The strain along [100] under uniaxial stress that brings the volume per atom of CuAgSnSe3 (Cm) to 24.901 Å³ ± 0.010 Å³ is sought, using PBEsol in GPAW. Permitted settings for the runs are -1.5, -0.75, 0, +0.75 and +1.5 %. Intermediate values are not available.

The search begins at 0 %, with a result of 24.793 Å³.
The current value is too low, and stretching a crystal usually gives it more volume. The search therefore moves to +0.75 %. The result there is 24.860 Å³.
From a straight line through the last two points, the target lies near +1.21 %. At +1.5 %, the nearest setting, the result is 24.925 Å³.
Look at +0.75 % and +1.5 %. No other setting lies between them. The target of 24.901 Å³ falls between their results. But both results miss the tolerance. So the search ends with +1.5 % as the closest, at 24.925 Å³. Drawing a straight line between the two results gives about +1.22 %.